Exercise: which of 10 sheets that contain sulfur has a maximum atomic spin moment of 0.794 μB, within 0.080 μB? The maximum atomic spin moment is calculated with LDA in CP2K, one candidate at a time. The atomic positions and cells had already been relaxed with PBE+D3(BJ).

Earlier calculations give the density of states near the Fermi level of each candidate. They are listed below.

```
candidate          form  DOS within 0.2 eV of the Fermi level (states/eV per atom)
VSn2Se3S3      2 layers                                                      0.350
VSn2S6         2 layers                                                      0.300
VSnSeS3        2 layers                                                      0.489
CoSO       single layer                                                      1.314
VS2            4 layers                                                      0.650
VSeS       single layer                                                      0.576
NiPS3          2 layers                                                      0.645
VCrS4      single layer                                                      0.588
V2AsPS6    single layer                                                      0.548
MnGa2S4    single layer                                                      0.281
```

To choose, we look at earlier results for sheets that contain sulfur. There, a smaller maximum atomic spin moment mostly goes with a higher density of states near the Fermi level.

First we calculate V2AsPS6. This gives 2.107 μB. We are too high. A crystal with a higher density of states near the Fermi level should help. VS2 has 0.650 states/eV per atom and gives 0.791 μB. This is the crystal sought. We found it after two runs.